Dependence of the volume per atom of Mo (bcc) on the share of Mo replaced by In and choice of a working point

For Mo (bcc), the share of Mo replaced by In is to be found at which the volume per atom comes to 15.7 Å³ ± 0.2 Å³. Each setting is calculated with PET-OMat-S in UPET 0.3.1. The possible settings for a run are limited to 0, 12.5, 50, 87.5 and 100 %, so the answer has to be found among these values.

Starting at 12.5 %, the result is 16.3 Å³. The value is too high so far. To learn how it responds, the next run is at 50 %, giving 18.2 Å³. Assuming a straight-line dependence through the last two runs, the target would be met at about 1 %. At 0 %, the nearest available setting, the result is 15.8 Å³. This value satisfies the tolerance, so the protocol stops at this point.